To find which of 10 films that contain tellurium reaches an ionisation energy of 5.44 eV within 0.03 eV, the ionisation energy is calculated for one candidate after another with TPSS in VASP. Before these calculations, all structures were relaxed with PBE.

Candidates and their band gap, from prior calculations:

```
candidate	crystal structure	film	band gap (eV)
Sb4Te3Se3(010)	C2/m	8.3 Å	1.126
Pb2TeS(110)	P4/mmm	12.6 Å	0.742
Ge2SnTe3(010)	Cm	4.3 Å	0.714
ZnTe(11-20)	wurtzite	8.7 Å	2.190
Pb2TeSe(11-20)	R-3m	9.0 Å	1.137
Zn2TeSe(11-20)	P3m1	8.4 Å	2.030
ZnHg2Te3(100)	Imm2	9.1 Å	0.954
Mg5TeSe3S(100)	Imm2	8.6 Å	2.249
Ge2BiSbTe5(010)	Cm	12.3 Å	0.749
Cd5TeSe4(100)	I-4m2	6.7 Å	1.403
```

The choice follows a trend seen in earlier results for films that contain tellurium: where the band gap is larger, the ionisation energy is mostly higher.

The first candidate is Pb2TeS(110), with a calculated ionisation energy of 4.56 eV. Since the value is below the target, a candidate with a larger band gap follows: ZnTe(11-20), at 2.190 eV. Result: 5.43 eV. This is the crystal that was looked for, after two runs.